# Finding the biaxial strain in the plane normal to [001] that gives Ni (hcp) a wanted shortest interatomic distance

At which biaxial strain in the plane normal to [001] does the shortest interatomic distance of Ni (hcp) reach 2.429 Å, within 0.002 Å? To answer this, calculations with r2SCAN in the unnamed code are run at several settings. Runs can be made at -1.67, -1.38, -0.95, -0.63 and 0 %, but not at values in between or beyond these.

A first calculation at 0 % returns 2.454 Å.

The result up to this point is too high. It is known that stretching a crystal usually moves its atoms apart, so the setting has to be shifted accordingly, and with -0.95 % the calculation gives 2.430 Å. Since this is within the tolerance, no further runs are needed, and the search ends after two runs.